Target: a lattice parameter b of 3.573 Å for ZrMo3Te8 (Pm), tolerance 0.002 Å. Variable: pressure. Calculations: rVV10 in the unnamed plane-wave code. Runs are available only at the following settings: 0, 0.5, 1 and 2 GPa.

The first run, at 2 GPa, gives 3.545 Å. The current value is too low. Since pressure usually shortens the lattice parameters, the next run uses 0.5 GPa. It gives 3.573 Å. The target of 3.573 Å is met within tolerance, and the search stops here.